This entry tracks a search for the share of Ge replaced by Si that brings the lattice parameter c of Ge2Sn3 (Cm) to 18.413 Å, within 0.020 Å, using PET-OMat-S calculations in UPET. Bear in mind that we can only look at 0, 25, 50, 87.5 and 100 %, since those are the settings for which runs can be done here.

Starting from 25 %, the first result is 18.316 Å. The value is below the target. With only one point the direction is not yet known, so we tried 50 % next and got 18.237 Å. That moved away from the target. Going the other way, to 0 %, gives 18.403 Å. This is within the tolerance of the target, so the search stops here after three runs.